### Search over pressure for a given maximum atomic spin moment of Ti3VN4 (Pm-3m)

The question is which pressure brings the maximum atomic spin moment of Ti3VN4 (Pm-3m) to 1.504 μB, with a tolerance of 0.006 μB. It is answered with r2SCAN calculations in VASP 6.6.1. No runs can be made at settings other than 0, 2.5, 5 and 10 GPa.

Starting at 0 GPa, the result is 1.613 μB. The first run used the setting at one end of the range. Its value was too high. Only settings on one side are left, so 2.5 GPa is next. It gives 1.585 μB. A straight line through the last two runs reaches the target at about 9.7 GPa. The nearest available setting is 10 GPa, which gives 1.503 μB. The run at 10 GPa gives 1.503 μB, which meets the target of 1.504 μB after three runs.